Suppose we need WS2 (single layer) with a minimum direct gap of 1.607 eV, within 0.030 eV. Which biaxial strain in its plane achieves this? Calculations with PBEsol in ABINIT will tell. Calculations are available only at the following settings: 0, +1.2, +2.4 and +4.8 %.

The first run, at 0 %, gives 1.933 eV. Our first choice was an extreme setting, and it produced a value that is too high. Only one side of the range is left to search. Running +2.4 % gives 1.613 eV. We have reached the target of 1.607 eV within the tolerance, so we stop.